### Tuning the minimum optical phonon frequency of NbSn2S6 (P-3m1) through the pressure

To find the pressure at which NbSn2S6 (P-3m1) attains a minimum optical phonon frequency of 36.8 cm⁻¹, within 0.8 cm⁻¹, we performed a series of rVV10 calculations with the unnamed plane-wave code. Since runs are possible only at 0, 2, 4 and 6 GPa, the answer is restricted to these values.

We began at 0 GPa, where the calculation yields 24.5 cm⁻¹. The opening run used an extreme setting and fell short of the target. This left settings on only one side to test, so 4 GPa was tried next and yielded 37.0 cm⁻¹. The result is thus within the tolerance, and the search concluded after two runs in total.